## Tuning the volume per atom of HfC (rock salt) through the biaxial strain in the (001) plane

For HfC (rock salt), the biaxial strain in the (001) plane is varied until the volume per atom reaches 12.518 Å³ within 0.020 Å³. Each run is a PBE calculation in CP2K 2026.2. The data set covers -1, -0.5, 0, +0.5 and +1 % and no intermediate settings.

The first run, at 0 %, gives 12.478 Å³. It is known that stretching a crystal usually gives it more volume. With the current value too low, the next setting is +0.5 %, and it gives 12.577 Å³. Between 0 % and +0.5 %, two neighbouring settings, the results bracket 12.518 Å³, but neither is within the tolerance. 0 % is the nearer of the pair and gives 12.478 Å³. Drawing a straight line between the two results suggests that the target would be reached at about +0.20 %.